Pressure as a control parameter for the density of PbTe (CsCl type)

For PbTe (CsCl type), the pressure is sought at which the density comes to 9.4 g/cm³, with a tolerance of 0.1 g/cm³. Each run is an HSE06 calculation in the unnamed code. Calculations are available only at 0, 1.5, 3 and 4.5 GPa.

A first calculation at 0 GPa yields 8.9 g/cm³.

So far the value is too low. It is known that pressure raises the density. The next run accordingly used 3 GPa and obtained 9.4 g/cm³. With this result inside the tolerance, the search is complete.